## Finding a wanted heat capacity at 300 K within crystals that contain tin

The target was a heat capacity at 300 K of 25.08 J/(K·mol of atoms), within 0.30 J/(K·mol of atoms), among 8 crystals that contain tin. Calculations used PBEsol in Quantum ESPRESSO, one candidate at a time.

Each candidate's mean nearest-neighbour distance, as obtained in earlier calculations, is given in the following table.

\begin{tabular}{lr}
\hline
candidate & mean nearest-neighbour distance (Å) \\
\hline
Sn3PbO8 (Immm) & 2.076 \\
SiSn2 (I4\_1/amd) & 2.771 \\
CuRh2Sn (Heusler) & 2.653 \\
YAu2Sn (Heusler) & 2.997 \\
SnSe (rock salt) & 2.971 \\
Pd3Sn (Cu3Au type) & 2.811 \\
SnO2 (rutile) & 2.069 \\
SiSnC2 (P-4m2) & 1.981 \\
\hline
\end{tabular}

The choice of candidates followed a trend seen in earlier results for crystals that contain tin: where the mean nearest-neighbour distance was larger, the heat capacity at 300 K was mostly higher as well. The search began with Sn3PbO8, which gave 19.32 J/(K·mol of atoms). The result lay below the target. The next candidate, SiSn2, had a larger mean nearest-neighbour distance (2.771 Å) and gave 24.90 J/(K·mol of atoms). With this result inside the tolerance, the crystal was identified and no further candidates were examined. The search used two runs.